### Screening crystals that contain gallium for a target band gap

We looked for a crystal with a band gap of 0.53 eV, give or take 0.05 eV, among 11 crystals that contain gallium. Candidates were calculated one by one with PBEsol+D3(BJ) in GPAW 26.7.0. These calculations start from structures that were relaxed with PBE beforehand. The candidates and their known values of mean atomic mass are listed below.

| candidate | structure | mean atomic mass (u) |
|---|---|---|
| Ga4N3F3 | C2 | 37.8 |
| AlGa2AsP2 | P3m1 | 50.5 |
| Al2Ga4As3P2N | C2 | 52.8 |
| GaInAs2 | P1 | 83.6 |
| GaAlN2 | Cm | 31.2 |
| AlGaIn2Sb2As2 | Pm | 90.0 |
| GaInP2 | R3m | 61.6 |
| Ga4As3F3 | C2 | 56.1 |
| Ga2In2SbAs2P | C2 | 84.0 |
| Ga5InP6 | Cm | 54.1 |
| GaInN2 | I-42d | 53.1 |

In earlier results for crystals that contain gallium, the ones with a higher mean atomic mass have mostly had a smaller band gap. We use this to pick the next candidate.

Starting with Ga5InP6, we get 1.02 eV. That is too high, so next comes a crystal with a higher mean atomic mass: GaInP2, at 61.6 u. It gives 0.50 eV. That matches the target of 0.53 eV, so the search ends here.